For Sc2In2P3F3 (C2), a minimum direct gap of 0.70 eV is targeted, with a tolerance of 0.01 eV. The strain along [010] under uniaxial stress is varied, and each setting is calculated with BEEF-vdW in VASP. The geometries used here come from an earlier relaxation with HSE06. Only the settings -3, -1.5, 0, +1.5 and +3 % are accessible in the calculations.

The search begins at -1.5 %, which gives 0.72 eV. This value is too high. A single run does not show which way to go, so a second run is made at +1.5 %. It gives 0.77 eV.

Drawing a straight line through the last two points places the target near -2.7 %. At -3 %, the nearest setting, the result is 0.70 eV. This result lies within the tolerance, so the search ends here.